This search seeks the biaxial strain in the (001) plane for which CoSe (P4/nmm) has a volume per atom of 16.832 Å³, with a tolerance of 0.030 Å³. Each run is a PBE+D3(BJ) calculation performed in VASP. Calculations are available only at the following settings: -2, -1, 0, +1 and +2 %.

A first calculation is made at 0 % and returns 16.898 Å³. The result up to this point is too high. Given that stretching a crystal usually gives it more volume, the setting −2 % is examined next. It gives 16.552 Å³. The target is bracketed by the runs at −2 % and 0 %. A run at −1 %, between these settings, returns 16.742 Å³. The settings −1 % and 0 % are neighbours, and the target of 16.832 Å³ lies between their results, but neither result is within the tolerance. The closer of the two is 0 %, with 16.898 Å³. A linear interpolation between them reaches the target at about −0.4 %.